# Setting the pressure to reach a chosen band gap in BP (zinc blende)

The aim is to find the pressure that gives BP (zinc blende) a band gap of 0.98 eV, to within 0.01 eV. We run calculations with PBEsol in Quantum ESPRESSO 7.5 to find it. The runs are limited to 0, 5, 10 and 20 GPa.

The first run is at 0 GPa. It gives 1.12 eV.
The search started at one end of the range, and the result was too high. That leaves only the settings on one side. I chose 10 GPa for the next run. The result was 1.04 eV.
We draw a straight line through the last two results. It meets the target at about 17.5 GPa. So we run at 20 GPa, the closest available setting, and get 0.97 eV.
This is within the tolerance, and the search is finished.